**Cs2AgBiBr6 (Fm-3m): setting the band gap by adjusting the pressure**

The question was at which pressure the band gap of Cs2AgBiBr6 (Fm-3m) reaches 0.934 eV, to within 0.020 eV. I've tried to answer it with LDA calculations in FLEUR MaX-R8.1. Bear in mind that the structures were relaxed with a different method, HSE06, before these runs. The calculations can only be run at 0, 2, 4 and 6 GPa.

Starting at 6 GPa, I obtained 0.865 eV.

The opening run took the setting at one limit of the range and fell short. Every remaining candidate therefore lay on one side, and 4 GPa came next, giving 0.945 eV.

That falls within the tolerance, so no further runs were needed.

Exactly 0.934 eV would, by interpolation between the runs, correspond to about 4.27 GPa.